### Worked exercise: setting the volume per atom of Co3PdSi3Ge (R3) through the biaxial strain in the (0001) plane

Task: find the biaxial strain in the (0001) plane that gave Co3PdSi3Ge (R3) a volume per atom of 11.876 Å³, to within 0.020 Å³. The calculations were done with PET-MAD-S 1.6 in UPET. Runs could be carried out only at -1, 0, +1 and +2 %, so the search was restricted to these settings.

The first run, at 0 %, gave 11.764 Å³. Given a value that was too low, and given that stretching a crystal usually gives it more volume, the search moved to +2 %. The calculation returned 12.022 Å³. Treating the last two results as lying on a straight line gave an estimate of about +0.9 %, so the next run was made at +1 %, yielding 11.887 Å³. The result was close enough to 11.876 Å³, within the tolerance, and the search stopped here.

Each of the runs above appears in the table below, listed in the order of calculation.

```
strain (%)  volume per atom (Å³)
0                         11.764
2                         12.022
1                         11.887
```